**Picking a crystal from crystals of four elements by its elastic constant C12**

I looked for a crystal among 12 crystals of four elements with an elastic constant C12 of 27.34 GPa, give or take 2.00 GPa. Each candidate was calculated in turn with N12 in VASP. For each candidate, the mean nearest-neighbour distance from earlier calculations is as follows.

| candidate | structure | mean nearest-neighbour distance (Å) |
|---|---|---|
| In3AgP2Te2 | P-4m2 | 2.630 |
| AlCd2AgSe4 | I-42m | 2.484 |
| Ca2InAgSe4 | I-42m | 2.658 |
| LiAlCd2Se4 | I-42m | 2.469 |
| LiIn3P2Te2 | P-4m2 | 2.611 |
| AlCd2AuSe4 | I-42m | 2.482 |
| AlAgSiS4 | I-4 | 2.186 |
| Mg2ZnCdO4 | R-3m | 2.132 |
| In3AuP2Te2 | P-4m2 | 2.617 |
| Rb2KNb3O9 | P3m1 | 2.046 |
| Mg2InAgSe4 | I-42m | 2.573 |
| BaSrTi2O6 | R3m | 2.035 |

I chose the next candidate using a trend from earlier results for crystals of four elements: where the mean nearest-neighbour distance is larger, the elastic constant C12 is mostly lower. The first candidate is AlCd2AgSe4, and its elastic constant C12 comes out as 44.20 GPa. Above the target, so I went to a larger mean nearest-neighbour distance. In3AgP2Te2 (2.630 Å) gives 28.66 GPa. This crystal fits the target within the tolerance, and I stopped the search after two runs.